Biaxial strain in the (100) plane as a control parameter for the in-plane stress of TiO2 (P4_2/mnm)

Aim of this experiment: find the biaxial strain in the (100) plane that brings the in-plane stress of TiO2 (P4_2/mnm) to -5.229 GPa (tolerance 1.000 GPa). Method: PBE, as implemented in the unnamed plane-wave code. Each run must use one of the settings -3, -1.5, +1.5 and +3 %. Other settings are not available.

Run 1 is made at +1.5 %. Result: 4.820 GPa. Known from physics: more stretching needs more tensile stress. With the current value too high, the search moves to -3 % and obtains -9.664 GPa. From a linear estimate through the two most recent runs, the target should lie at about -1.6 %. The next run is at -1.5 %, the nearest available setting, and gives -4.773 GPa. This is within tolerance. The answer is -1.5 %, where the value is -4.773 GPa (target -5.229 GPa, three runs in total).